The goal is a band gap of 2.599 eV, within 0.200 eV, found among 9 crystals of space group I-4m2. The band gap of each candidate is calculated in turn with PBEsol in FLEUR. Relaxation of the structures was done separately, with LDA.

For guidance, here is the known mean atomic mass of each candidate.

| candidate | mean atomic mass (u) |
|---|---|
| Sc2Te2Se | 85 |
| HfGeO4 | 53 |
| GeSb2Se4 | 90 |
| SiSn | 73 |
| GaSi | 49 |
| SiGe | 50 |
| HfSiO4 | 45 |
| ZrHfO4 | 56 |
| MnSe | 67 |

The choice is guided by earlier results for crystals of space group I-4m2. There, crystals with a higher mean atomic mass mostly had a smaller band gap.

First up is SiGe, with a band gap of 0.000 eV. That is too low, so next is a crystal with a lower mean atomic mass. This is HfSiO4, at 45 u, and it gives 4.089 eV. Drawing a straight line through the last two results, the target should lie near a mean atomic mass of 47 u. The closest remaining candidate is GaSi (49 u), which gave 0.000 eV. The search stops here without a match. Going by the results so far and the rule behind the search, the crystal we want should have a mean atomic mass between 45 u and 49 u, but none of the untried candidates falls in that range. The closest result was for HfSiO4, at 4.089 eV.